The objective is a lattice parameter c of 5.192 Å for LaScAl2O6 (Imm2), to within 0.002 Å, by adjusting the pressure. Each run is a PBEsol calculation in SIESTA. Calculations are available only at the following settings: 0, 1.5, 3 and 4.5 GPa.

A first calculation at 0 GPa yields 5.223 Å. With the result too high, the next setting is chosen on the side indicated by physics: pressure usually shortens the lattice parameters. The run at 3 GPa returns 5.202 Å. Using a linear estimate from the last two runs, the target lies at about 4.4 GPa. The nearest available setting, 4.5 GPa, gives 5.193 Å. This is within the tolerance of the target, and the search ends.